Runs with r2SCAN in the unnamed code are used to find the pressure at which the Fermi velocity of CuAu (P4/mmm) equals 11.66 ×10⁵ m/s within 0.01 ×10⁵ m/s. Calculations are available only at the following settings: 0, 5, 10 and 20 GPa.

We start at 0 GPa and obtain 11.71 ×10⁵ m/s. Starting at an extreme setting gave a value above the target. The remaining candidates therefore all lie on one side, and 5 GPa is tried next. The result is 11.70 ×10⁵ m/s. The last two runs, joined by a straight line, point to about 25.0 GPa. The run at 20 GPa, the nearest setting, gives 11.59 ×10⁵ m/s. A straight line through the last two runs reaches the target at about 10.5 GPa. The nearest available setting is 10 GPa, which gives 11.66 ×10⁵ m/s. This lies within the tolerance of the target, so the search ends after four runs.